Which of 11 films that contain oxygen has an ionisation energy of 6.50 eV, to within 0.20 eV? We calculate the ionisation energy one candidate at a time with PBE0@PBE in GPAW. Structure relaxation had been done separately, with PBE. The band gap of each candidate is known from previous calculations and is given in the table.

```
candidate        crystal structure    film  band gap (eV)
BeO(100)                  P4_2/mnm   7.0 Å           7.98
LaLuO3(11-20)                 P3m1   7.5 Å           5.08
SiGeO4(010)                   Cmmm  12.4 Å           4.82
ZrO2(100)                   Pca2_1   8.0 Å           6.35
NaAuO2(100)                   C2/m   6.0 Å           3.61
Li3Zn2SbO6(010)               C2/m  13.7 Å           4.80
HfSnO4(010)                 P2_1/m   7.0 Å           5.21
SrCO3(110)                    Pnma   5.6 Å           6.00
Cs2O(11-20)                   R-3m  10.7 Å           2.51
Na2HgO2(110)                I4/mmm   4.9 Å           4.33
KLaPdO3(100)                  C2/m  13.0 Å           2.82
```

Earlier work on films that contain oxygen shows that their ionisation energies mostly grow with their band gaps, so the band gap of a candidate is a fair guide to its ionisation energy. For ZrO2(100), the first candidate, the ionisation energy is 8.75 eV. This is too high, so we go to a crystal with a smaller band gap: Na2HgO2(110), whose band gap is 4.33 eV. It gives 6.45 eV. This crystal meets the target of 6.50 eV, so the search stops after two runs.